## The maximum zone-centre phonon frequency without LO shift of ZnHgSeS (R3m) as a function of the strain along [0001] under uniaxial stress

Calculations with UPET, using PET-OMAD-S, are employed to determine the strain along [0001] under uniaxial stress at which the maximum zone-centre phonon frequency without LO shift of ZnHgSeS (R3m) equals 273.6 cm⁻¹ to within 0.4 cm⁻¹. Calculations are, however, available only at -3.6, -2.4, -1.2 and 0 %, so the answer must be drawn from these settings alone.

The first run, at 0 %, gives 270.2 cm⁻¹. −1.2 % is taken next, because the first run, made at the outermost setting, returned a value that was too low and so left only one direction open. The value at −1.2 % is 273.5 cm⁻¹. This falls within the tolerance, and the search concludes after two runs.